### A search of crystals of space group Imm2 by minimum direct gap

I used PBE in SIESTA to find which of 11 crystals of space group Imm2 reaches a minimum direct gap of 1.78 eV. The tolerance was 0.08 eV, and each run covered one candidate.

I looked up the formation energy for each candidate in earlier calculations. The table below lists them.

\begin{tabular}{lr}
\hline
candidate & formation energy (eV/atom) \\
\hline
Y2Sc3In2N7 & -1.3812 \\
Zn2BeO3 & -1.8448 \\
ZrTi2GeO8 & -2.7438 \\
Al2BAsP2 & -0.3734 \\
Sr2Ca2Sb2O & -1.6946 \\
Na4P3Br3 & -0.8601 \\
ZrHfTi2O8 & -3.2803 \\
Cd3TeSeS & -0.5522 \\
Al2In3Sb3P2 & -0.1984 \\
MgZn2O3 & -1.8441 \\
Mg2BeO3 & -2.5524 \\
\hline
\end{tabular}

The choice was guided by earlier results for crystals of space group Imm2. In those, a higher formation energy mostly came with a smaller minimum direct gap.

1. I started with Al2BAsP2, which gives 1.49 eV.
2. The value is too low. Next came Cd3TeSeS, with a lower formation energy of −0.5522 eV/atom. That gives 0.54 eV.
3. The rule of thumb doesn't hold for Cd3TeSeS. Its result moved away from the target, so formation energy is not the whole story. Since the result is too low, the next candidate should have a lower formation energy. We choose Zn2BeO3, with −1.8448 eV/atom, and obtain 1.83 eV.

That settles it, after three runs in total.